Here the search runs over crystals, not settings: 9 crystals with the cubic perovskite structure, each calculated in turn with PBE in VASP, until one has a band gap of 1.632 eV within 0.100 eV. We start from the formation energy values of the candidates, which come from earlier calculations:

| candidate | formation energy (eV/atom) |
|---|---|
| YFeO3 | -2.197 |
| CsMnF3 | -2.547 |
| LaTlO3 | -1.536 |
| ScFeTe3 | 0.124 |
| LaLuO3 | -3.228 |
| CaZrO3 | -3.151 |
| RbVF3 | -2.639 |
| CaTiO3 | -3.103 |
| CaHfO3 | -3.264 |

Earlier results show a rule for crystals with the cubic perovskite structure: if the formation energy is higher, the band gap is mostly smaller. The choice follows this rule.

1. We start with ScFeTe3. Its band gap comes out as 0.000 eV.
2. This lies below the target. A crystal with a lower formation energy comes next, namely LaTlO3 (-1.536 eV/atom), and the result is 0.000 eV.
3. The result is below the target, so we move to a lower formation energy. The crystal RbVF3, at -2.639 eV/atom, gives 1.682 eV.

So this is the crystal we wanted, found after three runs.